Which of 13 crystals that contain niobium gives an effective electron mass of 0.453 mₑ? We accept results within 0.050 mₑ. Calculations use WC in SIESTA, one candidate at a time. Earlier calculations cover the band gap of each candidate. The values are collected in this table.

| candidate | structure | band gap (eV) |
|---|---|---|
| Nb2O5 | Cm | 2.44 |
| TaNb3N4 | Pmm2 | 0.36 |
| TaNbP2O10 | P4mm | 3.08 |
| KNbO3 | R3m | 1.84 |
| TaNbAg2O6 | R-3 | 1.38 |
| NbAlO4 | P2/c | 3.11 |
| Li2TaNbO6 | C2 | 3.64 |
| NbPO5 | C2/c | 2.83 |
| TaNbAl2O8 | Cm | 3.54 |
| TaNbAg2O6 | R3 | 1.54 |
| KNbO3 | P4mm | 1.42 |
| KNbO3 | cubic perovskite | 1.40 |
| Li2TaNbO6 | R-3 | 2.71 |

The choice is guided by earlier results for crystals that contain niobium. They show that a larger band gap mostly comes with a larger effective electron mass.

For Nb2O5, the first candidate, we get 3.086 mₑ.

The result is above the target. The next candidate should have a smaller band gap. We take TaNb3N4, whose band gap is 0.36 eV, and get 0.463 mₑ.

This crystal matches the target within the tolerance. The search is done.